**Setting the band gap of GaAlN2 (Pmn2_1): a search over biaxial strain in the (001) plane**

Target: a band gap of 2.71 eV for GaAlN2 (Pmn2_1), within 0.01 eV. Variable: biaxial strain in the (001) plane. Method: LDA in CP2K 2026.2. Before these calculations, all structures had been relaxed with PBE. Runs are available only at -0.8, 0, +0.8 and +1.6 %.

First run, at 0 %: 2.75 eV. Since the value is too high and a single run gives no direction, the next run is at +0.8 %. Result: 2.69 eV. The search stops with no accepted setting. The results for 0 % and +0.8 %, which are neighbouring settings, enclose the target of 2.71 eV, but both miss the tolerance. +0.8 % gives the nearest value, 2.69 eV. A linear estimate places the target near +0.53 %.